The task is to find, among 8 single layers that contain tellurium, a crystal with an effective hole mass of 0.562 mₑ, to within 0.020 mₑ, calculating one candidate at a time with PBE in Quantum ESPRESSO.

Earlier calculations provide the band gap for all of the candidates, collected in this table:

```
candidate      band gap (eV)
Bi2TeSeS                1.20
La2MnTe2Se2             0.90
Zr2Hf2TeSe3S4           0.35
Sc2TeSeS                1.07
MnBi2Te2Se2             0.62
Bi2Te3                  0.95
MnSb2Te2Se2             0.46
Bi4TeS5                 1.04
```

What guides the choice is a trend in earlier results for single layers that contain tellurium: where the band gap is larger, the effective hole mass is mostly larger too. We start with MnSb2Te2Se2, and its effective hole mass comes out as 0.373 mₑ. The value is too low. The next choice is therefore MnBi2Te2Se2, which has a larger band gap of 0.62 eV, and its result is 0.263 mₑ. That went the wrong way: MnBi2Te2Se2 takes us further from the target, which shows the band gap alone doesn't decide it. We keep going. Since that is too low, Bi2Te3, with a larger band gap of 0.95 eV, is next. Result: 0.564 mₑ. So the search stops here, since this crystal is the one we were after, found after three runs.